Screening of single layers that contain chlorine for a given ionisation energy

Calculations with HSE06 in VASP were used to find which of 11 single layers that contain chlorine has an ionisation energy of 8.7 eV, within 0.1 eV. We calculated one candidate at a time. The calculations used structures that had previously been relaxed with PBEsol.

For each candidate, the band gap has been calculated previously. The values are collected below.

| candidate | band gap (eV) |
|---|---|
| CdGeCl6 | 4.125 |
| BiCl3 | 4.367 |
| MgCl2 | 7.516 |
| CaMgCl4 | 7.221 |
| Mg3Br5Cl | 6.195 |
| VCl3 | 2.830 |
| AsCl3 | 3.891 |
| SbCl3 | 3.679 |
| Bi2BrClO2 | 3.590 |
| MnCl2 | 4.495 |
| ZnCl2 | 6.279 |

Among single layers that contain chlorine, a larger band gap mostly goes with a higher ionisation energy, according to earlier results. We use this to guide the search.

1. VCl3 was calculated first and gave an ionisation energy of 7.9 eV.
2. The value was too low. The next candidate, MnCl2, has a larger band gap of 4.495 eV, and it gave 7.6 eV.
3. MnCl2 did not follow the rule of thumb, since its result lay further from the target. The band gap is thus only a partial guide. With the result below the target, we turned to CaMgCl4, whose band gap of 7.221 eV is larger. It yielded 9.1 eV.
4. A linear estimate from the last two results places the target near a band gap of 6.494 eV. The closest remaining candidate is ZnCl2 (6.279 eV), which gave 8.7 eV.

It is therefore the crystal that was looked for. The search required four runs.